### Looking among crystals that contain magnesium for a given minimum direct gap

The question is which of 12 crystals that contain magnesium has a minimum direct gap of 3.444 eV, within 0.080 eV. We calculate the minimum direct gap one candidate at a time, with HSE06 in VASP.

Each candidate's mean atomic mass is known in advance. Here they are.

```
candidate   structure  mean atomic mass (u)
MgVSbO6            Cm                    33
Ba2MgAs2       Cmc2_1                    90
Mg4CdSe3S2      I-4m2                    51
MgHgTe2         I-42d                   120
SrMgO2         P4/mmm                    36
MgO         rock salt                    20
Mg2HgC3N6        C2/m                    31
MgZn3Se4           Cm                    67
Mg3Hg2Se5       I-4m2                    87
RbMg4As2P      P4/mmm                    45
Mg2ScCuS4       I-42m                    36
Mg2ZnCd2S5       Imm2                    50
```

Among crystals that contain magnesium, a higher mean atomic mass has mostly gone with a smaller minimum direct gap in earlier results. We use this to decide which candidate to try. The first candidate is MgHgTe2, and its minimum direct gap comes out as 1.567 eV. The value falls short, so we go to Mg3Hg2Se5, whose mean atomic mass of 87 u is lower. We obtain 1.438 eV. The result for Mg3Hg2Se5 moved away from the target, against the rule of thumb, so the mean atomic mass is not all that counts. We continue with the search. We are below the target, so we move to a lower mean atomic mass and take RbMg4As2P (45 u). The result is 2.048 eV. Since the value is too low, we pick a candidate with a lower mean atomic mass. That is MgO, at 20 u, which yields 6.564 eV. We are above the target, so we move to a higher mean atomic mass and take SrMgO2 (36 u). The result is 3.487 eV. So this is the crystal in question, and no further candidates need to be checked.